Question: which of these 14 films that contain molybdenum reaches a density of states near the Fermi level of 0.344 states/eV per atom, within 0.030 states/eV per atom? We answer it with PBEsol in GPAW, one candidate per run. We already know the mean nearest-neighbour distance of every candidate from earlier calculations:

```
candidate       crystal structure                     film  mean nearest-neighbour distance (Å)
Mo3Sn(0001)              P6_3/mmc                    7.0 Å                                 2.64
NbMoB4(11-20)              P6/mmm                    7.7 Å                                 1.96
Mo2Si3Ge(010)                Amm2                    9.1 Å                                 2.54
MoGe2(001)                      –   8 Å, Ge at the surface                                 2.65
Ti3MoN2(100)                 Imm2                    4.1 Å                                 2.03
Mo2C(001)                    Pbcn                    5.2 Å                                 2.05
ReMo4(100)                   C2/m                   19.1 Å                                 2.62
Ag2Mo9(111)                     –  10 Å, Ag at the surface                                 2.63
RuMo(11-20)               WC type                    5.5 Å                                 2.57
TaWMo3C5(010)                   –  14 Å, Ta at the surface                                 2.15
TaMo(100)                    Cmmm                   11.2 Å                                 2.68
W2MoSi5Ge(100)                  –  12 Å, Ge at the surface                                 2.51
WMo2(110)                  I4/mmm                    6.6 Å                                 2.65
WMoSi2(10-10)               P-3m1                    5.4 Å                                 2.47
```

For films that contain molybdenum, earlier results show that a larger mean nearest-neighbour distance mostly goes with a higher density of states near the Fermi level. We use this to pick the next candidate. Candidate 1 is Mo3Sn(0001). We get a density of states near the Fermi level of 0.634 states/eV per atom. This is too high. So we pick a crystal with a smaller mean nearest-neighbour distance: W2MoSi5Ge(100), with 2.51 Å. It gives 0.364 states/eV per atom. This matches the target of 0.344 states/eV per atom. The search ends here.